The goal is a density of 4.872 g/cm³ for ZnBeTeS (Cm), with a tolerance of 0.009 g/cm³. We vary the biaxial strain in the (001) plane and calculate each case with PBEsol in GPAW. The available settings are limited to -1.6, -0.8, 0, +0.8 and +1.6 %. Other settings cannot be computed.

Our first run is at 0 %. It yields 4.782 g/cm³.

Here the result is too low. Since stretching a crystal usually lowers its density, we can tell where to look rather than guess. The next run uses -1.6 %, and it yields 4.873 g/cm³. At -1.6 % we obtain 4.873 g/cm³, and the target is met. In total the search took two runs.